# Biaxial strain in the (0001) plane required for a target strain normal to the plane in Li2TaNbO6 (R-3)

This entry documents a search for the biaxial strain in the (0001) plane at which Li2TaNbO6 (R-3) attains a strain normal to the plane of 1.41 % (tolerance 0.10 %), using PET-OMat-S in UPET. The search is restricted to the computed settings, namely -2, -1, +1 and +2 %.

The run at -1 %, the first of the series, gives 0.74 %.

As a crystal that is stretched in a plane usually gets thinner across it, and the value obtained so far was too low, the search continued with -2 %. The result was 1.47 %.

As the result falls within the tolerance, the search is complete.